Which of these 14 crystals that contain zirconium has a formation energy of −3.460 eV/atom, to within 0.100 eV/atom? We find out by calculating candidates one after another with LAK in VASP.

Earlier calculations give the following mean nearest-neighbour distance for each candidate.

```
candidate   structure  mean nearest-neighbour distance (Å)
Zr2SnPb3O9         Cm                                2.129
Zr3GeSn2           Cm                                2.862
Sr2ZrTiO6       Fm-3m                                2.162
ZrN         rock salt                                2.314
Ca2ZrHfO6       Fm-3m                                2.221
ZrTe        NiAs type                                2.966
ZrTa3Si4           Pm                                2.534
ZrHgN2           R-3m                                2.342
ZrHf2NbO8       P-42m                                2.049
SrZrO3           Amm2                                2.184
ZrTiSiGe           Pm                                2.606
ZrTiPb2O6        P4mm                                2.071
ZrTaC2         P4/mmm                                2.298
Zr2SiGe          Pmmm                                2.763
```

Within crystals that contain zirconium, the formation energy is mostly higher when the mean nearest-neighbour distance is larger, based on earlier results. We lean on that here.

We start with ZrTe. Its formation energy is −0.777 eV/atom. Since the value is too high, we try ZrHgN2, which has a smaller mean nearest-neighbour distance of 2.342 Å. Result: −0.326 eV/atom. ZrHgN2 moved us further from the target, contrary to the rule of thumb. So mean nearest-neighbour distance alone does not decide it, and we continue. Since the value is too high, we try ZrHf2NbO8, which has a smaller mean nearest-neighbour distance of 2.049 Å. Result: −3.521 eV/atom. This is the crystal we were looking for, so the search stops after three runs.